# Search over biaxial strain in the (100) plane for a target band gap of Ba2TaBiO6 (C2/m)

For Ba2TaBiO6 (C2/m), the biaxial strain in the (100) plane is sought at which the band gap equals 2.324 eV to within 0.010 eV. The runs were made in ABINIT 10.8.3 with PBEsol. Runs are possible at -1.5, -1, -0.5 and 0 % and at no other settings.

A first run was made at 0 %, giving 2.380 eV. Since the first run, at an extreme setting, gave a value that was too high, the settings on one side only are left. The next run is made with -1 %, giving 2.363 eV. The direction of the last step was correct, but it did not go far enough. At -1.5 %, further on, 2.300 eV was obtained. Between the neighbouring settings -1.5 % and -1 %, the results pass the target of 2.324 eV, yet neither is within the tolerance. It is estimated by linear interpolation that the target is reached at about -1.31 %. The closest value obtained is 2.300 eV, with -1.5 %.

The table below lists every run described above, in chronological order.

| strain (%) | band gap (eV) |
|---|---|
| 0 | 2.380 |
| -1 | 2.363 |
| -1.5 | 2.300 |